**Selecting among crystals of space group P4/mmm that contain nitrogen a crystal with a prescribed effective electron mass**

Among 10 crystals of space group P4/mmm that contain nitrogen, one is sought whose effective electron mass equals 0.098 mₑ within 0.007 mₑ. The candidates are calculated one after the other with r2SCAN in the unnamed code. Earlier calculations give the following values of band gap for the candidates.

| candidate | band gap (eV) |
|---|---|
| YAlN2 | 0.9 |
| Sr6SeCN2 | 0.3 |
| Sr6CSN2 | 0.3 |
| Lu5Y2GaN8 | 0.5 |
| ScInN2 | 1.0 |
| ScAlN2 | 1.1 |
| Y2Sc5GaN8 | 0.6 |
| Y2Sc5InN8 | 0.6 |
| Y2Sc5AlN8 | 0.5 |
| YScAl2N4 | 0.8 |

Earlier results for crystals of space group P4/mmm that contain nitrogen show that those with a larger band gap mostly have a larger effective electron mass. This guides the choice of candidates.

1. The first crystal calculated is Y2Sc5AlN8, with a result of 0.252 mₑ.
2. To lower the result, the search moves to a smaller band gap: Sr6SeCN2, with 0.3 eV, gives 0.101 mₑ.

The search is thus complete: this crystal meets the requirement within the tolerance.